**Selection from crystals of space group Cmc2_1 by effective electron mass**

Among 12 crystals of space group Cmc2_1, one with an effective electron mass of 0.48 mₑ within 0.03 mₑ is searched for. Each candidate is calculated in turn with r2SCAN using VASP. Values of band gap already calculated for the candidates are collected in the following table.

```
candidate  band gap (eV)
Ti2N2O               2.4
BaCaSnO4             3.3
Ba2YScSe5            1.9
Mg2PbSe2S            2.5
Ba2YInSe5            1.6
Zr3N2O3              3.2
Zn3TeS2              2.4
ZnCd2O3              0.3
Li2S3                1.8
Na2SiO3              4.7
MgZnCd2O4            1.0
Ag5PS4               1.2
```

The choice is guided by a trend seen in earlier results for crystals of space group Cmc2_1: the band gap and the effective electron mass mostly rise together.

An effective electron mass of 0.16 mₑ is obtained for Zn3TeS2, the first candidate. The result is too low. BaCaSnO4, whose band gap is larger at 3.3 eV, follows and gives 0.43 mₑ. This is too low, so a crystal with a larger band gap is taken next: Na2SiO3, with 4.7 eV. It gives 0.48 mₑ. The search among the crystals ends here, since this one fulfils the condition.